I am looking for a crystal among 11 crystals of two elements whose mean nearest-neighbour distance is 2.929 Å, within 0.040 Å. Each candidate is calculated in turn with MS-B86bl in VASP.

Here is the mean atomic mass of each candidate, known beforehand.

```
candidate    structure  mean atomic mass (u)
TaSi              Pnma                104.52
SrSe         CsCl type                 83.30
CoSi         CsCl type                 43.51
SiC               P3m1                 20.05
TeO3              R-3c                 43.90
WO3          ReO3 type                 57.96
Fe3Pt       Cu3Au type                 90.65
ZnO           P4_2/mnm                 40.69
YN           rock salt                 51.46
ZnTe       zinc blende                 96.49
ZrP           P6_3/mmc                 61.10
```

Among crystals of two elements, the mean atomic mass and the mean nearest-neighbour distance have mostly risen together in earlier results: where the mean atomic mass is higher, the mean nearest-neighbour distance is usually larger. The search uses this as a guide.

1. SiC is calculated first and gives 1.894 Å.
2. The value falls short, so I move to SrSe, where the mean atomic mass is higher (83.30 u). It gives 3.331 Å.
3. A straight line through the last two results puts the target at a mean atomic mass of about 65.61 u. Of those left, ZrP comes nearest (61.10 u). It gives 2.621 Å.

Summary after three runs: the search found no crystal. With 2.929 Å as the target, the search rule and the results in hand place the wanted mean atomic mass between 61.10 u and 83.30 u, and no remaining candidate has a value there. The closest result was 2.621 Å, for ZrP.